### A target minimum optical phonon frequency among crystals of space group R3

The task: find one of 11 crystals of space group R3 whose minimum optical phonon frequency is 150 cm⁻¹, within 4 cm⁻¹. We calculate candidates one by one with PBE in the unnamed plane-wave code. For each candidate, earlier calculations provide the mean nearest-neighbour distance. We list these values below.

| candidate | mean nearest-neighbour distance (Å) |
|---|---|
| Li2TaAsO6 | 1.8959 |
| LuAl3O6 | 1.9148 |
| Li2ZrTeO6 | 1.9725 |
| Zr2FeCuO6 | 2.0406 |
| ScAlBi2O6 | 2.0515 |
| Mg2HfSiO6 | 1.8964 |
| Mg5ZnS6 | 2.4205 |
| Al3GaS6 | 2.3961 |
| Sc2AlInO6 | 1.9972 |
| LuAl2GaO6 | 1.9428 |
| Mg2ZrSiO6 | 1.8945 |

The choice follows a trend from earlier results for crystals of space group R3: a larger mean nearest-neighbour distance mostly comes with a lower minimum optical phonon frequency.

The first candidate is Mg2HfSiO6. Its minimum optical phonon frequency comes out as 175 cm⁻¹. The result lies above the target. The next candidate needs a larger mean nearest-neighbour distance. We take Zr2FeCuO6 (2.0406 Å) and get 76 cm⁻¹. A straight line through the last two results puts the target at a mean nearest-neighbour distance of about 1.9328 Å. LuAl2GaO6 comes nearest among those left, with 1.9428 Å. It gives 142 cm⁻¹. A straight line through the two latest results points to a mean nearest-neighbour distance near 1.9309 Å. The remaining candidate closest to this is LuAl3O6 (1.9148 Å). The calculation yields 150 cm⁻¹. That matches the target of 150 cm⁻¹, and we stop here after four runs.